Problem: 11 crystals that contain indium are candidates for a band gap of 1.57 eV, within 0.04 eV. We calculate them one by one with HSE06+D3(BJ) in VASP. The geometries come from an earlier relaxation with another method, PBE. Known beforehand is the mean atomic mass of every candidate:

\begin{tabular}{lr}
\hline
candidate & mean atomic mass (u) \\
\hline
Al2Ga2InAs5 (R3m) & 68.3 \\
InBSbAs (Pmm2) & 80.6 \\
GaInAs2 (P-4m2) & 83.6 \\
GaInSb2 (P-4m2) & 107.0 \\
InCuO2 (R-3m) & 52.6 \\
InSb (zinc blende) & 118.3 \\
Al3InSbAs3 (R3m) & 67.8 \\
LiInTe2 (I4/mcm) & 94.2 \\
AlIn5As6 (P3m1) & 87.6 \\
AlIn5N6 (P3m1) & 57.1 \\
Al3InSb3As (R3m) & 79.5 \\
\hline
\end{tabular}

For crystals that contain indium, earlier results show that those with a higher mean atomic mass mostly have a smaller band gap, so the choice follows mean atomic mass.

The search begins with InBSbAs, giving 0.00 eV.

To bring the value up, we choose a lower mean atomic mass. InCuO2 has 52.6 u and gives 1.57 eV.

This is the one looked for. It agrees with 1.57 eV within the tolerance.